Which of 12 point defects in crystals that contain oxygen has a change in volume per atom of 1.922 %, within 0.300 %? To answer this, the change in volume per atom is calculated candidate by candidate at the PBE level using Quantum ESPRESSO. Earlier calculations provide the distance to the site's neighbours for every candidate, as summarised in the following table.

| candidate | crystal structure | defect | mean distance to neighbours (Å) |
|---|---|---|---|
| Mn3O4 | I4_1/amd | 8.33% Zn | 2.01 |
| LaY2ScO6 | R3 | Zr-doped, cell of 30 atoms | 2.18 |
| ZnO | rock salt | Sb-doped, cell of 54 atoms | 2.29 |
| WO3 | Im-3 | Mo-doped, cell of 32 atoms | 1.91 |
| CuO | P4_2/mmc | 25% N | 1.91 |
| GaInCu2O4 | Pnnm | 12.5% Cl | 2.57 |
| TiTa2NiO8 | Imm2 | Mo-doped, cell of 36 atoms | 1.98 |
| PbTiO3 | P4mm | Cl-doped, cell of 30 atoms | 2.45 |
| KLaTi2O6 | Amm2 | Hf-doped, cell of 30 atoms | 2.08 |
| Ba2ZrPbO6 | P4/mmm | F-doped, cell of 40 atoms | 2.22 |
| CoPdO2 | R-3m | Sb-doped, cell of 28 atoms | 2.04 |
| TiGeO4 | Cmmm | Nb-doped, cell of 24 atoms | 2.00 |

For point defects in crystals that contain oxygen, earlier data suggest that the change in volume per atom is mostly larger where the distance to the site's neighbours is larger, which is used to direct the search.

The first candidate, Mo-doped TiTa2NiO8, gives a change in volume per atom of −0.899 %. The result is below the target, so Zr-doped LaY2ScO6, with a larger distance to the site's neighbours of 2.18 Å, is calculated next and gives −1.415 %. With Zr-doped LaY2ScO6, the result diverges from the target despite the rule of thumb, suggesting that factors other than the distance to the site's neighbours also play a role. The search goes on. Since the result lies below the target, the next candidate should have a larger distance to the site's neighbours. The choice is Cl-doped PbTiO3 (2.45 Å), giving 7.447 %. A linear estimate from the last two results suggests that the target corresponds to a distance to the site's neighbours near 2.28 Å. The nearest remaining candidate is Sb-doped ZnO, with 2.29 Å, which yields 3.156 %. A straight line through the last two results places the target at a distance to the site's neighbours of about 2.24 Å. Of the remaining candidates, F-doped Ba2ZrPbO6 (2.22 Å) comes closest and gives 1.681 %. This crystal thus satisfies the target, and the search ends after five runs in total.